The biaxial strain in the (001) plane is sought at which the volume per atom of BaNbO3 (cubic perovskite) comes to 13.7 Å³, to within 0.1 Å³. Runs use MACE-MPA-0 with MACE. The answer is limited to the computed settings, which are -3, -2, -1 and 0 %.

At 0 %, the starting point, the result is 14.3 Å³. The current result is too high, and stretching a crystal usually gives it more volume. The search therefore moves to −1 %. This gives 14.1 Å³. By linear estimate from the last two runs, the target lies near −3.0 %. The run at −3 %, the closest setting available, gives 13.7 Å³. This is within the tolerance of the target, and the search ends after three runs.